## Adjusting the biaxial strain in the (001) plane to reach a set Fermi velocity in TiRu (CsCl type)

At which biaxial strain in the (001) plane does the Fermi velocity of TiRu (CsCl type) come to 6.42 ×10⁵ m/s, within 0.01 ×10⁵ m/s? This was determined from PBE+rVV10L calculations performed in VASP. Runs are available at -0.5, 0, +0.5 and +1 % and at no other settings.

We began at −0.5 %, which yielded 6.47 ×10⁵ m/s.

An extreme setting was used for the first run, and its value exceeded the target. The remaining candidates therefore all lay to one side of it. Moving to +0.5 % gave 6.36 ×10⁵ m/s.

A linear estimate based on the last two runs places the target near −0.05 %. We therefore calculated at 0 %, the closest available setting, and obtained 6.42 ×10⁵ m/s.

With this value inside the tolerance, the search was concluded.